Among 11 crystals of space group C2/m that contain sulfur, we looked for a crystal whose Young's modulus came to 34 GPa, to within 2 GPa, running MACE-MPA-0 in MACE 0.3.16 for one candidate at a time.

From earlier calculations we already had the volume per atom of each candidate, listed below.

| candidate | volume per atom (Å³) |
|---|---|
| ZrWSn2S8 | 23.284 |
| CdBiS2I | 28.406 |
| Cs8TeSeS2 | 50.580 |
| K2LaLuS4 | 27.227 |
| Sr4ScNbS8 | 25.765 |
| Ge5Se3S2 | 21.719 |
| ZnTl2SiS4 | 23.036 |
| MgS2 | 20.634 |
| Ge4TeSeS2 | 22.450 |
| Pb5SeS4 | 27.850 |
| MnFeS2O8 | 12.774 |

Earlier work on crystals of space group C2/m that contain sulfur had shown that a larger volume per atom mostly meant a lower Young's modulus, so we chose accordingly. First up was Cs8TeSeS2. Its Young's modulus was 18 GPa. With the result below the target, we chose CdBiS2I, which had a smaller volume per atom at 28.406 Å³, and got 35 GPa. So this crystal was the one, and the search ended.